Here is the question. At which biaxial strain in the (001) plane does the band gap of SnSiO4 (Cmmm) reach 1.557 eV, within 0.020 eV? We answer it with LDA calculations in SIESTA. The catch is that runs exist for 0, +0.8, +1.6 and +2.4 % and for nothing in between.

At 0 %, the first run gives 1.961 eV. With the extreme setting yielding an excessive value in the first run, the remaining candidates all lie on a single side. The subsequent calculation at +0.8 % returns 1.824 eV.

The last two runs define a straight line. That line reaches the target around +2.36 %. So we go to +2.4 %, which gives 1.567 eV. That is close enough to the target. The search took three runs.